### Single layers: locating a crystal by its effective electron mass

Which of these 10 single layers reaches an effective electron mass of 0.37 mₑ, to within 0.02 mₑ? Candidates were calculated one by one, PBE+D3(BJ) in CP2K 2026.2.

The minimum direct gap of each candidate is known from earlier calculations:

| candidate | minimum direct gap (eV) |
|---|---|
| SnS2 | 1.797 |
| Sb6Te6Se2S | 0.911 |
| SI2O6 | 2.193 |
| MgSn5O6 | 2.869 |
| CaBiS2F | 0.723 |
| Sb2Te3 | 0.962 |
| SnSe2 | 1.129 |
| CdI2 | 2.894 |
| GeSn2Se6 | 0.354 |
| BiSb3Te6 | 0.941 |

The choice is guided by earlier results for single layers, where a larger minimum direct gap mostly came with a larger effective electron mass. First candidate: CaBiS2F, with an effective electron mass of 0.10 mₑ. Below target, so the next candidate has a larger minimum direct gap: SnS2 at 1.797 eV. It gives 0.37 mₑ. This crystal meets the target within the tolerance. Total: two runs.